For Tb2BiO2 (I4/mmm), we seek the biaxial strain in the (100) plane at which the strain normal to the plane equals -1.0 % within 0.2 %, using PET-OMat-S calculations in UPET. For reference, the available settings are -3, -1.5, +1.5 and +3 %, and no others.

Starting at -1.5 %, the calculation gives 1.1 %. The current value is too high. From physics, a crystal that is stretched in a plane usually gets thinner across it, so the search steps to +3 %. This gives -1.9 %. From the last two runs, a linear estimate gives roughly +1.7 %. The next run is at +1.5 %, the nearest available setting, with a result of -0.9 %. The value is now close enough to -1.0 %, and the search ends after three runs.